Candidates from a set of 13 crystals that contain titanium are calculated in turn, with PET-OMat-S in UPET 0.3.1, until one has a maximum zone-centre phonon frequency without LO shift within 20.00 cm⁻¹ of 320.23 cm⁻¹.

For each candidate, the mean nearest-neighbour distance is already available from previous calculations.

```
candidate,structure,mean nearest-neighbour distance (Å)
ZrTi2Mo2N5,C2/m,2.086
HfTi2NbO8,Cmm2,2.000
TiAl2Ag,R3m,2.809
TiWCN,R3m,2.136
TiTa2NbO8,C2/m,2.031
ZrTi9Ge6,Amm2,2.607
Ti5SnN6,C2/m,2.151
ZrHfTi2N2,Cmmm,2.147
Li2TiZnO4,P-6m2,1.935
Ti3VWC5,R3m,2.144
HfTi2TaO8,Pmmm,2.012
Ti3Cu7Mo3,R3m,2.503
TiTaO4,Pmn2_1,1.970
```

Earlier results for crystals that contain titanium show that those with a larger mean nearest-neighbour distance mostly have a lower maximum zone-centre phonon frequency without LO shift. This guides the choice.

The first candidate is Ti3Cu7Mo3. Its maximum zone-centre phonon frequency without LO shift comes out as 340.66 cm⁻¹.

The value lies above the target. Next comes ZrTi9Ge6, which has a larger mean nearest-neighbour distance, namely 2.607 Å, and gives 351.36 cm⁻¹.

The rule of thumb fails for ZrTi9Ge6, whose result moved away from the target. The mean nearest-neighbour distance is therefore only a partial guide, and the search continues. To bring the value down, a candidate with a larger mean nearest-neighbour distance is taken: TiAl2Ag, at 2.809 Å. The result is 316.90 cm⁻¹.

The target was 320.23 cm⁻¹. This crystal meets it within the tolerance, so the search stops here.